Among 10 crystals that contain aluminium, one with a minimum direct gap of 1.23 eV within 0.10 eV is sought. PBEsol+D3 calculations in GPAW treat one candidate at a time. Before these calculations, all structures had been relaxed with PBE. For every candidate the mean atomic mass is available beforehand:

| candidate | structure | mean atomic mass (u) |
|---|---|---|
| Al3Ga3Sb3As2P | P31m | 69.68 |
| AlGa5N6 | P3m1 | 38.30 |
| GaAlN2 | P3m1 | 31.18 |
| AlGaInN3 | Cm | 42.26 |
| Al2GaInCd2O8 | Pm | 42.24 |
| AlGaO3 | R32 | 28.94 |
| Al2TeO6 | P4_2/mnm | 30.84 |
| Al4Sb3P | Amm2 | 63.02 |
| Lu2AlGaO6 | Cm | 54.26 |
| Zn2Al2GaInO8 | Pm | 35.52 |

Earlier results for crystals that contain aluminium show that those with a higher mean atomic mass mostly have a smaller minimum direct gap. This trend guides the choice of candidates, and it applies only to crystals that contain aluminium.

Starting with GaAlN2, the calculated minimum direct gap is 2.63 eV.

The result exceeds the target. Next is AlGaInN3, whose mean atomic mass is higher at 42.26 u, and it gives 1.17 eV.

The value lies within the tolerance, so this crystal is the answer to the search.